Goal: among 11 crystals with the rock-salt structure, one with a minimum direct gap of 11.053 eV, within 0.100 eV. The minimum direct gap is calculated per candidate with HSE06@PBE in GPAW 26.7.0. The geometries used here come from earlier relaxations with PBE. Below, the candidates are listed with their known mean atomic mass.

| candidate | mean atomic mass (u) |
|---|---|
| CsCl | 84.2 |
| CsI | 129.9 |
| MgTe | 76.0 |
| MgO | 20.2 |
| NaCl | 29.2 |
| TlF | 111.7 |
| SrS | 59.8 |
| NaI | 74.9 |
| LiI | 66.9 |
| LiF | 13.0 |
| SrO | 51.8 |

Earlier results for crystals with the rock-salt structure show that those with a higher mean atomic mass mostly have a smaller minimum direct gap. This guides the choice of the next candidate. For NaI, the first candidate, the calculation gives 4.462 eV. This is too low, so the next candidate has a lower mean atomic mass: LiF, with 13.0 u. It gives 11.043 eV. This crystal meets the target of 11.053 eV, and the search stops here.